This section finds the biaxial strain in the (0001) plane that gives NbMoTeSe3 (P3m1) a density of 6.655 g/cm³, within 0.010 g/cm³. All runs used optB88-vdW as implemented in SIESTA. Only -1, 0, +1 and +2 % are available as settings for the runs.

The first run, at +1 %, gives 6.457 g/cm³. It is known that stretching a crystal usually lowers its density. The result so far was too low, so the next setting was -1 %. This gave 6.655 g/cm³. This meets the target within the tolerance. The search required two runs.